The task is to find, among 8 crystals of space group Cmmm, a crystal with a density of 9.6 g/cm³. The tolerance is 0.4 g/cm³. The calculations use PET-OMat-S in UPET 0.3.1, one candidate at a time. We know the mean atomic mass of each candidate in advance. The table shows these values.

```
candidate	mean atomic mass (u)
FeNiF4	31.8
NbW2	153.5
Ni3Cu2AgSn2	81.1
CdCoF4	41.2
Al2AgAu	89.7
Cr5Ni	53.1
TaFe	118.4
TiNbV2O8	30.9
```

We use a rule from earlier results for crystals of space group Cmmm. In these crystals, the density mostly rises with the mean atomic mass. So a higher mean atomic mass points to a higher density.

The search begins with TaFe, which gives 13.5 g/cm³. This is above the target. A lower mean atomic mass should help. Ni3Cu2AgSn2 has a mean atomic mass of 81.1 u, and its result is 9.4 g/cm³. This crystal meets the target within the tolerance. No further candidates are needed.